## Selection by Fermi velocity from crystals of space group P3m1

The search covers 11 crystals of space group P3m1. Fermi velocity is calculated successively with vdW-DF-cx in SIESTA until a value within 0.090 ×10⁵ m/s of 4.508 ×10⁵ m/s is found. The calculations use structures previously relaxed with PBEsol. Each candidate is listed with its known mean atomic mass.

\begin{tabular}{lr}
\hline
candidate & mean atomic mass (u) \\
\hline
ZnHgSO & 78.5 \\
CoNiRu & 72.9 \\
AgPt & 151.5 \\
NiAg & 83.3 \\
TiNbCN & 41.7 \\
CoAg & 83.4 \\
Ni2RhMo & 79.1 \\
RhIr2Mo & 145.8 \\
Co2RhRu & 80.5 \\
ZnHgSeO & 90.2 \\
CrFeTeSe & 78.6 \\
\hline
\end{tabular}

Among crystals of space group P3m1, a higher mean atomic mass has mostly gone with a higher Fermi velocity in earlier results, and the search uses this.

TiNbCN is calculated first. Result: 2.495 ×10⁵ m/s. This is too low, so a crystal with a higher mean atomic mass is next: ZnHgSeO, with 90.2 u. It gives 2.720 ×10⁵ m/s. The value is too low. RhIr2Mo, whose mean atomic mass is higher at 145.8 u, is calculated next and gives 4.503 ×10⁵ m/s. This is the crystal being searched for, and the search ends.